This section finds the biaxial strain in the (111) plane at which the in-plane stress of C (diamond) comes to 17.312 GPa, within 2.000 GPa, using calculations with PBEsol in Quantum ESPRESSO 7.5. Calculations are available only at -1.5, -0.75, +0.75 and +1.5 %.

At -1.5 %, the first calculation gives -20.489 GPa. The value found up to this point is too low. More stretching needs more tensile stress, so the search moves to +0.75 %, where the result is 9.259 GPa.

A straight line through the last two runs reaches the target at about +1.36 %. The nearest available setting is +1.5 %, which gives 17.894 GPa. The result is within the tolerance, and with that the search is complete after three runs.